Finding the share of La replaced by Y that gives LaLuO3 (Pnma) the lattice parameter a we want

This example shows how to search for the share of La replaced by Y that brings the lattice parameter a of LaLuO3 (Pnma) to 5.91 Å, within 0.01 Å. Each run is a PBEsol calculation in VASP 6.6.1. We are limited to a fixed set of settings here, namely 0, 25, 50, 75 and 100 %, so no other values can be chosen.

At 75 %, the first run comes out at 5.87 Å.

The value is too low, but with only one run we do not yet know which direction to take. A second run at 25 % gives 5.95 Å.

The last two runs define a straight line, which crosses the target near 50 %. The closest setting on offer is 50 %. It gives 5.92 Å.

The result is close enough to the target value of 5.91 Å, so no further runs are needed.